**Search for a target cohesive energy among crystals of two elements**

Which of 9 crystals of two elements comes to a cohesive energy of 5.10 eV/atom, within 0.08 eV/atom, was determined through successive AFQMC calculations in the unnamed code, one candidate per run. Before the calculations, the structures were relaxed with HSE06.

The candidates are listed below together with their known mean atomic masses.

```
candidate           mean atomic mass (u)
ZnS (wurtzite)                        49
MgSe (zinc blende)                    52
InI (Cmcm)                           121
BaO (NiAs type)                       77
MgS (zinc blende)                     28
BAs (wurtzite)                        43
CdSe (zinc blende)                    96
PbS (rock salt)                      120
SrO2 (I4/mmm)                         40
```

In earlier results for crystals of two elements, the cohesive energy mostly falls as the mean atomic mass rises, and this relation guided which candidate came next. The search begins with PbS, which gives 3.76 eV/atom. The result lies below the target, and the search moves to a lower mean atomic mass. For BaO (77 u) the calculation yields 5.08 eV/atom. This crystal is therefore the one that was sought, and the search ended there.